We want the biaxial strain in the (100) plane that brings the density of GeO2 (rutile) to 5.992 g/cm³. A deviation of up to 0.008 g/cm³ is accepted. The runs use rigid-ion Morse, in LAMMPS. We can only run the calculations at 0, +0.8, +1.6 and +2.4 %.

A first calculation at 0 % gives 6.159 g/cm³.

The current value is too high. It is known that stretching a crystal usually lowers its density. This points towards +1.6 %, which gives 6.047 g/cm³.

A linear estimate from the last two points puts the target near +2.39 %. We run at +2.4 %, the closest setting on offer, and get 5.992 g/cm³.

This is within the tolerance, so the search ends.

All of these runs are collected in the following table. They appear in the order they were carried out.

\begin{tabular}{lr}
\hline
strain (\%) & density (g/cm³) \\
\hline
0 & 6.159 \\
1.6 & 6.047 \\
2.4 & 5.992 \\
\hline
\end{tabular}